The goal is the share of Pt replaced by Au that brings the bulk modulus of Pt (fcc) to 237.02 GPa, with a tolerance of 6.00 GPa. The runs use r2SCAN in VASP. Only the settings 0, 25, 75 and 100 % are available for runs.

We start at 75 % and obtain 179.62 GPa.

Too low, and with only one run the right direction is unclear, so we probe 100 %, which returns 153.67 GPa.

A straight line through the two latest results meets the target near 20 %, so the next run uses 25 % and returns 239.71 GPa.

This value falls within the tolerance, and the search concludes.

The runs described above appear below in the order in which they were carried out.

| share replaced (%) | bulk modulus (GPa) |
|---|---|
| 75 | 179.62 |
| 100 | 153.67 |
| 25 | 239.71 |